Screening crystals that contain indium for a target formation energy

Among 9 crystals that contain indium, one with a formation energy of −0.131 eV/atom within 0.030 eV/atom is sought. LDA calculations in CP2K 2026.2, one candidate at a time. Each candidate's volume per atom is already known from earlier calculations:

```
candidate    structure  volume per atom (Å³)
InBN2           Pmn2_1                  9.67
GaInSb2         Pmn2_1                 30.69
In3TlBi2Sb2         Cm                 35.67
InAgBi2          P-6m2                 27.22
ScAl2InN4           Pm                 12.12
AlGaInN3          P3m1                 12.18
In3Ni4Si3           Pm                 14.51
Ga2In4As3N3       P3m1                 19.27
GaIn2Bi3         I-4m2                 34.54
```

Among crystals that contain indium, those with a larger volume per atom have mostly had a higher formation energy in earlier results, which guides the search.

The first candidate, InBN2, gives −0.361 eV/atom. Since the result falls short, the next pick has a larger volume per atom: In3Ni4Si3 at 14.51 Å³, yielding −0.218 eV/atom. A straight line through the last two results gives a volume per atom of about 17.45 Å³. The nearest candidate left, Ga2In4As3N3 with 19.27 Å³, gives −0.059 eV/atom. After three runs, the search stops without a result. Its rule and the values found so far call for a volume per atom between 14.51 Å³ and 19.27 Å³, and no candidate left to try lies in that range. The closest value, −0.059 eV/atom, belongs to Ga2In4As3N3.